This page follows a search among 12 crystals of four elements for a mean nearest-neighbour distance of 1.94 Å, within 0.03 Å. Each candidate gets its own PET-OMat-S calculation in UPET. The known mean atomic mass of every candidate appears in the following table.

```
candidate   structure  mean atomic mass (u)
CrMoCN            R3m                  43.5
Zr6HfRuN8        P2/m                  58.7
InNi3AuBi        P3m1                 116.1
Cu2GeAsP         P4mm                  61.1
Al2Ga2InN5         Cm                  37.8
Li2VCo3O8         R3m                  26.4
Ta5WC2N4           Cm                  97.4
Zr2TiMoSi8         P2                  45.9
AlGa4InN6        Cmmm                  42.1
Cu2AuPdSn2       I4mm                 111.3
NbFePb2O6      P4/mmm                  65.9
NbAlSi2O8       I-4m2                  25.3
```

Earlier results for crystals of four elements suggest a rule of thumb. If the mean atomic mass is higher, the mean nearest-neighbour distance is mostly larger as well, and this steers the search.

The first candidate is CrMoCN, and its mean nearest-neighbour distance comes out as 2.04 Å. Since the value is too high, we try Al2Ga2InN5, which has a lower mean atomic mass (37.8 u). It gives 1.94 Å. This crystal matches the target of 1.94 Å, and the search ends.